Control of transverse strain in MnCoNi2 (Pmmm) by strain along [100] under uniaxial stress

In this example, runs with PBEsol in the unnamed plane-wave code are made at different settings of strain along [100] under uniaxial stress until the transverse strain of MnCoNi2 (Pmmm) lies within 0.020 % of 0.120 %. Calculations are available only at the following settings: -1, -0.5, +0.5 and +1 %.

Starting at +1 %, the calculation gives -0.236 %. The value so far is too low. Since a crystal that is stretched in one direction usually shrinks across it, the next setting is -0.5 %, which gives 0.123 %. This agrees with the target of 0.120 % to within the tolerance, which ends the search after two runs. By interpolation between the runs, the exact target of 0.120 % would lie at about -0.487 %.